# Which of the crystals that contain palladium reaches the wanted formation energy

Using VASP with PBEsol, the workflow calculates the formation energy of 12 crystals that contain palladium one by one until it finds a value of 0.099 eV/atom, within 0.020 eV/atom. The following table gives the volume per atom of the candidates, taken from calculations made earlier.

| candidate | structure | volume per atom (Å³) |
|---|---|---|
| PdBiSe | P2_13 | 22.1 |
| EuAl9NiPd | P-6m2 | 17.8 |
| CoPd3Si3Ge | Pm | 14.0 |
| Fe2Co3Pd | P3m1 | 11.5 |
| Ni3Pd2Pt3 | Pmmm | 13.3 |
| Y2ZnPdSn4 | P4/mmm | 21.9 |
| AlAg2Pd | F-43m | 15.5 |
| AgAuPd6Sn4 | C2/m | 16.9 |
| MnFeCo3Pd3 | Amm2 | 12.5 |
| Co3Pd2RuSi3 | Amm2 | 12.1 |
| Ti4PdPt3Sn4 | P-43m | 19.4 |
| Zn2Cu3Pd | P-3m1 | 12.6 |

Among crystals that contain palladium, earlier results show that those with a larger volume per atom mostly have a lower formation energy. This guides the choice of the next candidate. The first candidate is MnFeCo3Pd3, whose formation energy comes out as 0.033 eV/atom. This is too low, so the next candidate should have a smaller volume per atom. The choice is Fe2Co3Pd, whose volume per atom is 11.5 Å³, and it gives 0.112 eV/atom. This crystal satisfies the target within the tolerance, which ends the search after two runs.